# The maximum zone-centre phonon frequency without LO shift of crystals that contain sulfur and the search for a target value

Which of 11 crystals that contain sulfur has a maximum zone-centre phonon frequency without LO shift of 256.37 cm⁻¹, within 8.00 cm⁻¹? The maximum zone-centre phonon frequency without LO shift is calculated with SevenNet-0+D3(BJ) in SevenNet, one candidate at a time. From earlier calculations, the candidates have the following volumes per atom.

| candidate | volume per atom (Å³) |
|---|---|
| In3TeSeS (Cm) | 30.261 |
| Mo2TeS3 (Imm2) | 19.462 |
| ZnIn2Se2S2 (Cmm2) | 25.328 |
| Al2HgS4 (spinel) | 19.429 |
| In4TeSeS2 (P3m1) | 28.717 |
| HfPtSe2S2 (Pm) | 20.387 |
| Mg2Zn3Cd2S7 (R3m) | 21.818 |
| Ga7InS8 (P3m1) | 21.935 |
| Ga2In2SeS3 (Cm) | 24.739 |
| Th2SN2 (I4/mmm) | 19.543 |
| NaYSO (Pmm2) | 22.510 |

Guide: for crystals that contain sulfur, earlier results show a lower maximum zone-centre phonon frequency without LO shift mostly where the volume per atom is larger.

The first run, for ZnIn2Se2S2, gives 292.51 cm⁻¹. Too high, hence In4TeSeS2, with volume per atom 28.717 Å³, which is larger. It gives 256.23 cm⁻¹. So this crystal is the one sought.